Finding the biaxial strain in the (10-10) plane that gives InAlN2 (P3m1) a chosen volume per atom

The aim here is to find the biaxial strain in the (10-10) plane that gives InAlN2 (P3m1) a volume per atom of 12.566 Å³, within 0.030 Å³. All runs use PET-MAD-S 1.6, in UPET. Runs are available only at -2, -1, 0, +1 and +2 %.

Starting at 0 %, the value is 12.877 Å³.
The result so far is too high. Since stretching a crystal usually gives it more volume, the next setting is -1 %. It gives 12.719 Å³.
A straight line through the last two runs reaches the target at about -2.0 %. The nearest setting available is -2 %. It gives 12.563 Å³.
That is within the tolerance, so no further run is needed.